# Finding the biaxial strain in the (10-10) plane that gives Te (P3_121) a chosen band gap

The goal here is to find the biaxial strain in the (10-10) plane at which Te (P3_121) has a band gap of 0.173 eV, within 0.004 eV. We answer this with PBE, using VASP. The runs can only be made at the following settings: -1.5, -0.75, 0 and +0.75 %.

At 0 %, the first run gives a value of 0.183 eV. The value is above the target. With only one run, the direction is not yet known, so we try −1.5 % next, which gives 0.252 eV.

The value moved in the wrong direction, so we try +0.75 %, on the opposite side. It gives 0.171 eV. This meets the tolerance, and the search finishes. For exactly 0.173 eV, interpolation between the runs gives a setting of about +0.625 %.